Runs with PET-OMAD-S in UPET are used to find the share of Al replaced by Ag at which Al (fcc) reaches a bulk modulus of 94.5 GPa. A deviation of up to 2.0 GPa is accepted. The runs are limited to 0, 25, 50, 75 and 100 %.

The first run, at 50 %, gives 99.1 GPa.

The value is too high. With one point the direction is unclear. At 75 %, the second run gives 106.3 GPa.

By a linear estimate, the target lies at about 34 %. The next run is at 25 %, the nearest available setting. It yields 90.9 GPa.

The search ends without a match. Settings 25 % and 50 % are neighbours, and 94.5 GPa falls between their results. Neither lies within the tolerance. Closest is 25 %, which gives 90.9 GPa. Interpolating between the two results gives about 36 %.